What we want is the pressure at which AlIr (CsCl type) has a change in volume per atom of -1.982 %, give or take 0.200 %. To find it, we run vdW-DF-C09 calculations in SIESTA. Here the choice is fixed in advance: a run is possible at 2, 4, 6 and 8 GPa and at no other setting.

At 6 GPa, the first calculation comes out at -2.441 %. Lower than we want. A single run can't show the direction, so we take 8 GPa next and get -3.087 %. A straight line through the last two runs hits the target at about 4.6 GPa. The nearest available setting is 4 GPa, and there we get -1.688 %. Neither 4 GPa nor 6 GPa gets within the tolerance, even though -1.982 % lies between their results and they are neighbouring settings. So no setting fits. 4 GPa is the nearer one at -1.688 %, and a straight-line estimate gives about 4.8 GPa.